Locating the share of Bi replaced by Sb at which CdSnBi2 (I-42d) attains a given lattice parameter c

The aim of this series is to determine at which share of Bi replaced by Sb the lattice parameter c of CdSnBi2 (I-42d) reaches 13.255 Å, within 0.010 Å. Calculations with PET-MAD-S 1.6 in UPET are used to answer this. Only the settings 0, 25, 50, 75 and 100 % are open to calculation in the present work.

The initial run was made at 50 % and produced 13.224 Å.

The result lies below the target. Since one run alone does not indicate the direction of change, a further calculation was performed at 0 %. It gave 13.394 Å.

The target is bracketed by the runs at 0 % and 50 %. An intermediate setting, 25 %, gives 13.288 Å.

The available settings do not permit a result within the tolerance. The results for 25 % and 50 %, which are adjacent, bracket the target of 13.255 Å without either falling inside the tolerance. The setting 50 % comes nearest, with 13.224 Å, and linear interpolation gives an estimate of about 38 % for the target.